Searching crystals of space group C2 for a given formation energy

This search goes through 9 crystals of space group C2 for a formation energy of −0.299 eV/atom, within 0.030 eV/atom. PBEsol calculations in SIESTA 5.4.2 treat one candidate at a time. The table lists the mean nearest-neighbour distance of each candidate, taken from earlier calculations.

```
candidate    mean nearest-neighbour distance (Å)
InCuH2O2                                   1.376
Zn2Ga3InTe8                                2.673
ZnAl4CdSe8                                 2.439
Hf2Nb4B3C2                                 2.222
TaNbSb2                                    2.784
ZnIn4CdSe8                                 2.578
Al2Ga4As3P3                                2.400
ZnGa4CdSe8                                 2.460
Cu3Au2Sn                                   2.606
```

Earlier results for crystals of space group C2 suggest that a larger mean nearest-neighbour distance usually comes with a higher formation energy. The search uses this.

1. First: ZnAl4CdSe8. Result: −0.791 eV/atom.
2. Since the value is too low, TaNbSb2 is tried next for its larger mean nearest-neighbour distance of 2.784 Å. It gives −0.049 eV/atom.
3. By a straight line through the two latest results, the target lies near a mean nearest-neighbour distance of 2.668 Å. Zn2Ga3InTe8, at 2.673 Å, is nearest and gives −0.290 eV/atom.

A match. Search finished after three runs.